### Screening of crystals that contain germanium for a target formation energy

Which of 9 crystals that contain germanium has a formation energy of 0.2318 eV/atom, within 0.0200 eV/atom, is examined here with MACE-MPA-0 in MACE, the formation energy being calculated for one candidate at a time. The volume per atom of each candidate, known from earlier calculations, is listed in the following table.

| candidate | structure | volume per atom (Å³) |
|---|---|---|
| MgAg2GeSe4 | Ama2 | 27.039 |
| CoNiSiGe | Pmc2_1 | 12.628 |
| Ge2SnAs | Pmm2 | 21.661 |
| ZrTiGe2O6 | Fm-3m | 13.030 |
| GePb4C3 | Amm2 | 21.809 |
| LiAg2Ge | Heusler | 16.512 |
| HfSiGe2 | P3m1 | 23.852 |
| Ir4SiGe3 | I4mm | 15.169 |
| Si4Ge4SnPb3 | Cm | 27.137 |

The choice of candidates was guided by earlier results for crystals that contain germanium, according to which those with a larger volume per atom mostly show a higher formation energy.

1. Calculation of ZrTiGe2O6 as the first candidate yields −2.0957 eV/atom.
2. The value is too low, and Si4Ge4SnPb3, having a larger volume per atom of 27.137 Å³, is therefore examined. It gives 0.2209 eV/atom.

This crystal is therefore the one that was sought, and the search was concluded after two runs.